Tuning the formation energy of Pd2Ge (P-62m) by share of Ge replaced by Si

Search for the share of Ge replaced by Si that brings the formation energy of Pd2Ge (P-62m) to -0.5793 eV/atom, within 0.0080 eV/atom. The values are calculated with PET-OMat-S in UPET. The calculations can be done at 0, 33.3, 66.7 and 100 % and at no other setting.

The first run is at 66.7 %. It gives -0.6522 eV/atom. A second run is needed to find the direction, since the value is too low. At 0 % it gives -0.5318 eV/atom. The last two runs define a straight line. It hits the target near 26 %. The run at 33.3 %, the nearest setting, gives -0.5782 eV/atom. That meets the tolerance, and the search stops after three runs.